# Crystals of three elements: finding a crystal by its effective electron mass

Which of these 12 crystals of three elements reaches an effective electron mass of 0.34 mₑ? A miss of up to 0.02 mₑ is allowed. We compute the effective electron mass of one candidate after another, using r2SCAN in GPAW 26.7.0. The geometries come from an earlier relaxation with PBEsol. The table shows the band gap for every candidate, taken from earlier calculations.

| candidate | structure | band gap (eV) |
|---|---|---|
| Al3SbAs2 | P3m1 | 1.07 |
| Li5SbO | F-43m | 1.29 |
| TiGeO3 | cubic perovskite | 2.42 |
| HfGeO4 | Cmmm | 2.22 |
| AgPN2 | I-42d | 2.42 |
| LaGaO3 | cubic perovskite | 3.91 |
| Cd4SeS3 | P3m1 | 1.25 |
| Rb4HgP2 | R-3m | 1.11 |
| LiAlTe2 | I-42d | 2.71 |
| LiYF4 | I4_1/a | 8.97 |
| GaCuO2 | P6_3/mmc | 1.27 |
| Y3TaO7 | C222_1 | 4.01 |

Among crystals of three elements, a larger band gap mostly goes with a larger effective electron mass. We use this to choose the next candidate. We begin with Y3TaO7. It gives 1.18 mₑ. Too high. The next candidate should have a smaller band gap. We take Al3SbAs2 (1.07 eV), which gives 0.33 mₑ. This crystal meets the target of 0.34 mₑ. The search is complete.